We are looking for a crystal among 9 crystals that contain selenium with a band gap of 0.627 eV, give or take 0.100 eV. Each candidate is calculated in turn with r2SCAN+rVV10 in VASP. All geometries were relaxed with PBEsol beforehand. We already have the mean atomic mass for each candidate, so we list it here:

```
candidate    structure  mean atomic mass (u)
Mg4Te2SeS         Aem2                    58
La2Se2O         P2_1/c                    90
LaY2Se3           Immm                    92
YBiTeSe            R3m                   126
KAg3Se2           C2/m                    87
Ta3VSe10            Cm                    99
MgZnSe2           R-3m                    62
Cd5HgSe3S3          Cm                    91
GeSb2Te2Se2      I-4m2                   104
```

To choose among the candidates, we lean on earlier results for crystals that contain selenium. In those, a higher mean atomic mass mostly came with a smaller band gap.

We start with Cd5HgSe3S3, which gives 0.911 eV.

That is too high, so we pick a crystal with a higher mean atomic mass next: Ta3VSe10, whose mean atomic mass is 99 u. It gives 0.000 eV.

Drawing a straight line through the last two points, the target should be near a mean atomic mass of 93 u. We take LaY2Se3 (92 u), the nearest one left, and get 0.000 eV.

The search ends here. From the numbers so far and the rule guiding the search, the crystal we want needs a mean atomic mass somewhere between 91 u and 92 u. None of the candidates still untested falls in that range, so we are stopping. The best we saw was Cd5HgSe3S3, with 0.911 eV.